**Selecting from crystals that contain silicon for a required elastic constant C11**

The question here is which of 12 crystals that contain silicon has an elastic constant C11 of 380.8 GPa, within 10.0 GPa. We calculate the elastic constant C11 for one candidate at a time, using PET-OMAD-S in UPET.

Earlier calculations provide the volume per atom of every candidate, as summarized in the following table.

| candidate | structure | volume per atom (Å³) |
|---|---|---|
| WSi2 | P6_222 | 13.3 |
| Mo2Si5C7 | R3m | 11.0 |
| SiSnS4 | I-4 | 24.8 |
| Ta2NbSi3C6 | P3m1 | 12.2 |
| Ti3Si5C8 | P-4 | 11.3 |
| Hf3Si3N8 | R-3m | 10.7 |
| Si4Ge5Sn | R3m | 22.5 |
| BaMgSi | P4/nmm | 27.3 |
| Si3N4 | P31c | 10.5 |
| BaMg2Si2 | I4/mmm | 23.2 |
| SrMg4Si3 | P4/mmm | 21.6 |
| MgZnSi2O6 | R3 | 8.9 |

In crystals that contain silicon, as earlier results show, the elastic constant C11 mostly decreases as the volume per atom becomes larger. This served as our guide in the search. The first candidate is Ti3Si5C8, and its elastic constant C11 comes out as 276.3 GPa. Too low, so we move to a smaller volume per atom. The candidate MgZnSi2O6 has 8.9 Å³ and gives 423.3 GPa. A linear estimate from the last two results gives a volume per atom of about 9.6 Å³. The closest remaining candidate is Si3N4, at 10.5 Å³. It gives 385.1 GPa. This is within the tolerance of the target value, so this crystal is the one we wanted and no further candidates need to be checked.